Identification of a crystal with a specified mean nearest-neighbour distance among crystals that contain iron

This record covers a search among 13 crystals that contain iron for a mean nearest-neighbour distance of 2.446 Å within 0.020 Å. The mean nearest-neighbour distance of each candidate was calculated individually, using SevenNet-l3i5 in SevenNet. The table below gives the known mean atomic mass for every candidate.

```
candidate           mean atomic mass (u)
FeNi2S4 (spinel)                   43.07
ScNbFe2Mo2 (Imm2)                  73.58
FeNi2Pt (R-3m)                     92.08
Fe3Ni3Pt2 (P-4m2)                  91.72
Fe3Co2Ni (P-3m1)                   57.35
Fe3Sb (Cu3Au type)                 72.32
Fe2TeS3 (Pm)                       55.91
Sr2FeBiO6 (P4/mmm)                 53.61
Fe2SbP (P-6m2)                     66.11
Fe3Co2 (P4/mmm)                    57.08
MnFe2Ni2 (I4mm)                    56.80
BaFe2AsP (I4mm)                    70.98
FeNiCu (P3m1)                      59.36
```

Among crystals that contain iron, earlier data showed mean atomic mass and mean nearest-neighbour distance mostly rising together: a higher mean atomic mass usually meant a larger mean nearest-neighbour distance. Candidates were picked accordingly.

Run one was done for Fe2SbP and gave 2.418 Å. To bring the value up, a higher mean atomic mass was needed. Fe3Sb, at 72.32 u, was calculated and returned 2.682 Å. Drawing a straight line through the last two points gave a mean atomic mass of about 66.77 u. BaFe2AsP, with 70.98 u, was nearest among those left and yielded 2.463 Å. This crystal fulfilled the target, 2.446 Å, and the search ended after three runs.